## Adjusting the biaxial strain in the (10-10) plane to reach a required volume per atom of ZnHg4S5 (R3m)

The question is at which biaxial strain in the (10-10) plane the volume per atom of ZnHg4S5 (R3m) reaches 25.52 Å³, within 0.03 Å³. This is answered by calculations with MACE-MPA-0 in MACE. It should be kept in mind that calculations are possible at -2.4, -1.6, -0.8 and 0 % and at no other settings.

The initial run was done at 0 % and yields 25.70 Å³.

The value so far is too high. Since stretching a crystal usually gives it more volume, the next run uses -0.8 %, which gives 25.51 Å³.

The target of 25.52 Å³ is thus met within tolerance, and the search stops here.

Interpolating between the runs, a value of exactly 25.52 Å³ is estimated at about -0.758 %.